Our target is an electron affinity of 3.434 eV for SiGe3 (P3m1), within 0.020 eV, and the setting to vary is the thickness of a hydrogen-capped film with (11-20) faces. Each run is a PBE calculation in VASP. Only certain settings are open to the calculations here, namely 6, 8, 10 and 12 Å.

Starting at 12 Å, we obtain 3.558 eV. The search began at an extreme setting, and the result came out too high. That leaves settings on one side only. Trying 10 Å next gives 3.446 eV. This falls within the tolerance of the target, and the search ends after two runs.